This search targets a volume per atom of 14.85 Å³, within 0.09 Å³, for Hf2Pb2N3F3 (Pmmm). The variable is the pressure, and PET-OMat-S calculations in UPET supply each value. Runs are available at 0, 4, 8, 12 and 16 GPa and at no other settings.

We begin at 0 GPa and obtain 15.10 Å³.

The current result is too high, and pressure lowers the volume per atom. The next run therefore uses 4 GPa and yields 14.64 Å³. No available setting meets the target. The target of 14.85 Å³ lies between the results for 0 GPa and 4 GPa, which are neighbours, and 4 GPa comes closest with 14.64 Å³. Linear interpolation between them places the target near 2.2 GPa.